This search looks for the pressure that gives CeO (R3m) a volume per atom of 18.09 Å³, to within 0.08 Å³. Each run is a PBEsol calculation in VASP 6.6.1. Runs can be made at 0, 3, 6 and 9 GPa only.

A first calculation at 3 GPa yields 19.09 Å³.
So far the value was too high. The search moved to 9 GPa because pressure lowers the volume per atom. This run gave 18.10 Å³.
This is close enough to the target. The search took two runs in all.